## Selecting one of the films with (110) faces that contain arsenic by its minimum direct gap

The aim was to find, among 8 films with (110) faces that contain arsenic, a crystal whose minimum direct gap is 1.41 eV to within 0.03 eV. Each candidate was calculated separately using LDA in CP2K. Listed here is the mean nearest-neighbour distance of each candidate, as obtained in earlier calculations.

```
candidate        crystal structure                    film  mean nearest-neighbour distance (Å)
Ga3AsN2(110)                Cmc2_1                  10.3 Å                                2.002
Zn2Ge2As3P(110)                  –   8 Å, P at the surface                                2.340
InAs(110)              zinc blende                   4.3 Å                                2.570
ZnGeAs2(110)                     –  8 Å, As at the surface                                2.382
In2SbAs(110)                 I-42d                  13.4 Å                                2.657
BAs(110)               zinc blende                  15.3 Å                                2.027
ScAsO4(110)               I4_1/amd                   7.1 Å                                1.764
CdGeAs2(110)                 I-42d                   8.4 Å                                2.438
```

For films with (110) faces that contain arsenic, previous results indicate that the mean nearest-neighbour distance and the minimum direct gap tend to move in opposite directions: where the mean nearest-neighbour distance is larger, the minimum direct gap is mostly smaller. This informs the order of candidates.

For the first candidate, ScAsO4(110), the minimum direct gap comes out as 3.29 eV. That is too high, so the next candidate should have a larger mean nearest-neighbour distance: CdGeAs2(110), at 2.438 Å. It gave 0.82 eV. Draw a straight line through the last two points. It reaches the target at a mean nearest-neighbour distance of roughly 2.277 Å. Zn2Ge2As3P(110), at 2.340 Å, is the closest match left. It gives 0.89 eV. That is too low, so the next candidate should have a smaller mean nearest-neighbour distance: BAs(110), at 2.027 Å. It gave 1.39 eV. That matches the target of 1.41 eV, so this crystal is the one looked for.